Which of 14 crystals that contain phosphorus has a density of 4.08 g/cm³, within 0.30 g/cm³? Each candidate is calculated in turn. The calculations use PBE in GPAW.

The mean atomic mass needs no calculation here. The known values are listed below.

| candidate | mean atomic mass (u) |
|---|---|
| Ga4As3P (P-43m) | 66.8 |
| CsV2P2 (I4/mmm) | 59.3 |
| LuScAsP (I-4m2) | 81.5 |
| Al3PN2 (P3m1) | 23.3 |
| AlP (zinc blende) | 29.0 |
| Mg3SbAsP4 (P-43m) | 43.7 |
| MnAuP (P-62m) | 94.3 |
| AlInSbP (Pmm2) | 73.6 |
| Nb6AsP5 (C2) | 65.6 |
| ZnGeSn2P4 (I-4) | 62.4 |
| TaNbAsP (Imm2) | 94.9 |
| LiZnP (half-Heusler) | 34.4 |
| Sr4Sn2BiSbP4 (I4mm) | 86.9 |
| SnPSe3 (P2_1/c) | 77.3 |

Earlier results cover crystals that contain phosphorus. In them, a higher density usually accompanies a higher mean atomic mass. That trend guides which candidate comes next. Sr4Sn2BiSbP4 is calculated first. Its density is 4.88 g/cm³. This lies above the target. The search moves to a lower mean atomic mass. The candidate is LuScAsP (81.5 u), and it gives 6.46 g/cm³. Against the rule of thumb, LuScAsP moved the value away from the target. The mean atomic mass does not settle everything. The search carries on. Since the value exceeds the target, the next candidate is CsV2P2, whose mean atomic mass is lower at 59.3 u. Its result is 4.19 g/cm³. It matches the target of 4.08 g/cm³. The search stops after three runs.